This search covers 11 crystals of three elements. The target is a volume per atom of 24.47 Å³, within 0.50 Å³, and each candidate gets its own MACE-MPA-0+D3(BJ) run in MACE. The mean atomic mass of each candidate is already known:

```
candidate          mean atomic mass (u)
Sr3Hf2O7 (I4/mmm)                    61
AlAgSe2 (I-42d)                      73
SiGeO4 (F-43m)                       27
ZrSiC2 (P3m1)                        36
GaCuSe2 (I-42d)                      73
ZrHf3O8 (Pmm2)                       63
LuGaO3 (Imm2)                        59
YScO3 (P3m1)                         36
NaYO2 (R-3m)                         36
NaCoO2 (R-3m)                        28
La2GeBr2 (R-3m)                     102
```

We use a trend from earlier results for crystals of three elements: where the mean atomic mass is higher, the volume per atom is mostly larger.

We start with NaYO2, which gives 13.81 Å³.

The value is below the target. We move to a higher mean atomic mass and try AlAgSe2 (73 u), which gives 24.30 Å³.

That is the crystal we were after. The search ends.